**Locating the pressure at which BaO (NiAs type) attains a prescribed change in volume per atom**

For BaO (NiAs type), the aim is to find the pressure at which the change in volume per atom comes to −11.46 % within 0.50 %. Calculations with PBEsol, carried out in GPAW 26.7.0, settle the matter. The search is confined to the settings 4, 8, 12 and 16 GPa, since these are the only ones at which a run can be made.

At 16 GPa, the starting point, the result is −14.05 %.

Since the first run used a boundary setting and fell short of the target, there was no choice about the direction in which to proceed. The following run, with 12 GPa, gave −11.44 %.

That is close enough to −11.46 %, so no further run is needed.